For ThOs2B2 (Fddd), we look for the biaxial strain in the (010) plane at which the density comes to 13.885 g/cm³, allowing 0.010 g/cm³ either way. We use PBEsol in the unnamed plane-wave code for each calculation. Only the settings 0, +0.5, +1 and +1.5 % can be used for the runs, so we have to pick from this list.

We start at 0 % and get 14.152 g/cm³. The current result is too high. We can use what we know, namely that stretching a crystal usually lowers its density, to pick +0.5 % as the next setting. It gives 14.064 g/cm³.

A linear estimate based on the last two runs points to about +1.52 %. At +1.5 %, the nearest available setting, the result is 13.888 g/cm³. This falls within the tolerance, so the search is finished.